Target: a formation energy of −0.2095 eV/atom for Bi2Sb4Te9 (single layer), within 0.0060 eV/atom. I vary the share of Te replaced by Se and calculate with r2SCAN, using the unnamed plane-wave code. Only 0, 33.3, 44.4, 88.9 and 100 % can be computed, so I stay with those.

Starting point 88.9 %. Result: −0.2706 eV/atom. Too low. One run does not show which way to go, so I try 33.3 %. It gives −0.1940 eV/atom. A straight line through the last two runs reaches the target at about 45 %. The nearest setting available is 44.4 %, which gives −0.2095 eV/atom. This result is within the tolerance, so no further runs are needed.

Below are all runs, in the order in which I ran them.

\begin{tabular}{lr}
\hline
share replaced (\%) & formation energy (eV/atom) \\
\hline
88.9 & -0.2706 \\
33.3 & -0.1940 \\
44.4 & -0.2095 \\
\hline
\end{tabular}